**A screen of crystals of space group Pm-3m by maximum zone-centre phonon frequency without LO shift**

The runs below search 10 crystals of space group Pm-3m for one whose maximum zone-centre phonon frequency without LO shift is 465 cm⁻¹, allowing 20 cm⁻¹ either way. Each run covers one candidate and uses LDA in SIESTA. The table below lists the volume per atom of each candidate, taken from earlier calculations.

| candidate | volume per atom (Å³) |
|---|---|
| Ca3SnO | 20.897 |
| Mg3PH3 | 15.436 |
| Mg3H3N | 10.444 |
| Mg3SbH3 | 19.868 |
| ScGe4Sn3 | 22.558 |
| YRh3C | 13.805 |
| SrCd3O4 | 13.473 |
| Ca3CS | 21.814 |
| Pb3SbN | 25.291 |
| Ca3SnSe | 30.086 |

Among crystals of space group Pm-3m, earlier results suggest that the maximum zone-centre phonon frequency without LO shift mostly falls as the volume per atom rises. The search uses this to choose the next candidate.

1. First, YRh3C is calculated. Its maximum zone-centre phonon frequency without LO shift is 418 cm⁻¹.
2. The last result is too low, so a crystal with a smaller volume per atom is next: SrCd3O4, whose volume per atom is 13.473 Å³. It gives 474 cm⁻¹.

The search stops here, since this crystal is the one that was looked for.